### Which of the crystals of space group C2/m has the desired formation energy?

The aim was to find, among 14 crystals of space group C2/m, a crystal whose formation energy is -2.1180 eV/atom to within 0.0900 eV/atom. Each candidate was calculated separately using PBE in SIESTA. The mean nearest-neighbour distance of each candidate is known from earlier calculations and is listed below.

```
candidate  mean nearest-neighbour distance (Å)
TaNbW2                                   2.781
In2Si2O7                                 1.743
In3Ge2                                   3.103
Li2Au3Sn                                 2.821
Cu6Pt                                    2.545
ZnSnO3                                   1.994
YScN2                                    2.305
Ti3VO8                                   1.944
CsYAg8                                   2.916
V2Co3Cu3                                 2.443
Ti2Ta3C5                                 2.193
Ta5WN6                                   2.228
Mg6SbAsP2                                2.641
Mn3WO8                                   1.924
```

Earlier results for crystals of space group C2/m show that those with a larger mean nearest-neighbour distance mostly also have a higher formation energy, and this is used to guide the choice of candidates.

1. Starting with YScN2, the result is -1.9958 eV/atom.
2. Since the result is above the target, I chose a crystal with a smaller mean nearest-neighbour distance, namely Ta5WN6 (2.228 Å), which gave -1.0207 eV/atom.
3. The rule of thumb failed for Ta5WN6, whose result lies further from the target. Clearly the mean nearest-neighbour distance is not the only influence. Since the result is above the target, I chose a crystal with a smaller mean nearest-neighbour distance, namely In2Si2O7 (1.743 Å), which gave -2.1490 eV/atom.

This crystal is accordingly the one that was being looked for, and no further candidates need to be examined.